The search is for a crystal among 8 crystals of space group R32 that contain oxygen whose minimum direct gap is 4.3 eV within 0.1 eV. Calculations with r2SCAN in the unnamed code are done for one candidate at a time. Values of volume per atom known from earlier calculations are listed below for each candidate:

```
candidate  volume per atom (Å³)
SrZrAl2O6                  10.2
La2ZrPbO6                  17.5
CaZrAl2O6                   9.8
BaTiAl2O6                  10.8
BaHfAl2O6                  10.8
Sc2ZrPbO6                  12.8
ZrAl2PbO6                  10.5
BaZrAl2O6                  10.8
```

Earlier results for crystals of space group R32 that contain oxygen indicate that those with a larger volume per atom mostly have a smaller minimum direct gap, and the choice was guided by this.

1. The search begins with BaZrAl2O6. Its minimum direct gap comes out as 3.6 eV.
2. The value is too low. A candidate with a smaller volume per atom, CaZrAl2O6 at 9.8 Å³, was calculated next and yields 4.3 eV.

With the target of 4.3 eV matched within tolerance, the search ends at this crystal after two runs.